Adjusting biaxial strain in its plane to obtain a given maximum atomic spin moment for NiO (single layer)

Using FLEUR with LDA, I determine at which biaxial strain in its plane the maximum atomic spin moment of NiO (single layer) is 0.595 μB, to within 0.020 μB. The crystal structures were relaxed beforehand with PBE. My calculations are restricted to the settings -2, -1, 0, +1 and +2 %, so I cannot evaluate any value in between.

At 0 %, the first calculation yields 0.715 μB. Too high so far. Since a single point does not tell me the direction, I run at +1 % as well and obtain 0.801 μB. The linear estimate from the last two runs is about −1.4 %. The closest setting is −1 %. It gives 0.607 μB. With this the target is met, and I close the search after three runs.